One of 10 crystals of three elements is to be found whose elastic constant C44 is 70.6 GPa, to within 3.0 GPa. PBEsol+U calculations in VASP 6.6.1 treat one candidate at a time. Earlier calculations give the volume per atom of each candidate:

| candidate | volume per atom (Å³) |
|---|---|
| CrPbO3 (cubic perovskite) | 11.4 |
| HfPbO3 (cubic perovskite) | 13.8 |
| ScNiBi (half-Heusler) | 19.1 |
| TiSiO4 (I-4m2) | 10.3 |
| HgZnTe2 (P-4m2) | 30.9 |
| Zn2TeSe (P3m1) | 24.4 |
| ScNiP (half-Heusler) | 14.4 |
| PbTiO3 (cubic perovskite) | 12.3 |
| Cd2SeO (P-4m2) | 21.1 |
| ScNiSb (half-Heusler) | 17.9 |

Earlier results for crystals of three elements show that those with a larger volume per atom mostly have a lower elastic constant C44. This guides the choice.

1. For ScNiBi, the first candidate, the elastic constant C44 is 53.5 GPa.
2. Since the value is too low, the next candidate has a smaller volume per atom: HfPbO3, with 13.8 Å³. Result: 72.3 GPa.

This crystal meets the target 70.6 GPa, and the search ends.